I look for the biaxial strain in the (100) plane at which the density of ZrS (P4/nmm) comes to 5.58 g/cm³, within 0.01 g/cm³, using r2SCAN in VASP. Runs were possible only at -1, 0, +1 and +2 %, so the answer is limited to these settings.

My first run is at +1 % and yields 5.63 g/cm³. The value so far is too high. Since stretching a crystal usually lowers its density, I moved to +2 %, which gave 5.58 g/cm³. That is close enough to the target of 5.58 g/cm³, and the search ends here.